### A crystal with a specified band gap from among crystals that contain silicon

Among 12 crystals that contain silicon, we searched for one with a band gap of 0.507 eV, within 0.100 eV, calculating one candidate at a time with GPAW at the rSCAN level. The crystal structures used in these calculations had previously been relaxed at the PBEsol level.

The mean atomic mass of each candidate, which was already known, is listed in the following table.

| candidate | structure | mean atomic mass (u) |
|---|---|---|
| NbCoSi | P-62m | 60.0 |
| TiIrRu2Si4 | Pm | 69.3 |
| Na2SiO3 | Cmc2_1 | 20.3 |
| Si3Ge | R3m | 39.2 |
| Si6Ge7Pb2C | P3m1 | 69.0 |
| NiSi | P2_13 | 43.4 |
| TiSi2SnC2 | P3m1 | 41.1 |
| Si7Ge9 | Pm | 53.1 |
| TiSiC2 | P6_3mc | 25.0 |
| Hf3TiNi4Si4 | P-43m | 77.5 |
| SiGeSnO6 | P2 | 35.0 |
| SiGe | P-6m2 | 50.4 |

In earlier results for crystals that contain silicon, crystals with a higher mean atomic mass mostly had a smaller band gap, which guides the selection here.

1. For the first candidate, SiGeSnO6, the calculation gives 3.547 eV.
2. The value lies above the target, and the next candidate, TiIrRu2Si4, has a higher mean atomic mass of 69.3 u. It yields 0.000 eV.
3. On a linear estimate, the target should be met at a mean atomic mass near 64.4 u. NbCoSi, with a mean atomic mass of 60.0 u, is the nearest of the remaining crystals and gives 0.000 eV.
4. Since the result falls short of the target, we moved to a lower mean atomic mass and calculated Si7Ge9 (53.1 u), obtaining 0.464 eV.

With this result, the search has found the crystal it was looking for, after four runs.